Finding the strain along [010] under uniaxial stress that gives Sr2MnO3 (Immm) a desired uniaxial stress

Suppose we need the uniaxial stress of Sr2MnO3 (Immm) to be 1.14 GPa, within 0.20 GPa. Calculations with r2SCAN in the unnamed plane-wave code tell us which strain along [010] under uniaxial stress achieves this. Calculations are available only at the following settings: -1, -0.5, +0.5 and +1 %.

We begin at -1 % and obtain -2.09 GPa.

The value so far is too low. Since more stretching needs more tensile stress, the next setting to try is +0.5 %, which gives 1.00 GPa.

The result lies within the tolerance of the target value, so no further runs are needed.